Volume per atom of MoN (NiAs type) as a function of pressure: locating a target value

This section determines, by PBE calculations in VASP, the pressure that brings the volume per atom of MoN (NiAs type) to 9.934 Å³ with a tolerance of 0.010 Å³. Only the settings 0, 2.5, 5, 7.5 and 10 GPa are available for these runs.

Run one is made at 2.5 GPa and gives 10.007 Å³. It is known that pressure lowers the volume per atom. With the present value too high, the search therefore moves to 5 GPa, which returns 9.938 Å³. This falls within tolerance, so the search is complete after two runs.